We search 11 crystals that contain phosphorus for an estimated Vickers hardness of 5.70 GPa within 0.10 GPa. The estimated Vickers hardness of each candidate is calculated separately with PET-OMAD-S in UPET. The formation energy of each candidate is known from earlier calculations. The values are listed below.

| candidate | structure | formation energy (eV/atom) |
|---|---|---|
| AlGaIn4P6 | P1 | -0.2830 |
| In2AsP | R3m | -0.1944 |
| AlIn3Sb2P2 | Amm2 | -0.1341 |
| Ga3AsP2 | Imm2 | -0.3699 |
| Al2GaAs2P | I-4m2 | -0.4299 |
| GaP | P4_2/mnm | -0.3214 |
| In4SbAs2P | R3m | -0.1417 |
| Al3In3As5P | Cm | -0.3095 |
| Ga3InAsP3 | P3m1 | -0.3030 |
| AlGa4P5 | I-4 | -0.4339 |
| AlIn5As3P3 | Pm | -0.2362 |

The choice of candidates is guided by earlier results for crystals that contain phosphorus. In these, the estimated Vickers hardness is mostly lower when the formation energy is higher.

The search starts with Al3In3As5P, which gives 4.49 GPa. The result is below the target. A lower formation energy is chosen next: Al2GaAs2P, with -0.4299 eV/atom, which gives 5.75 GPa. This value is within the tolerance. The search ends with this crystal, after two runs.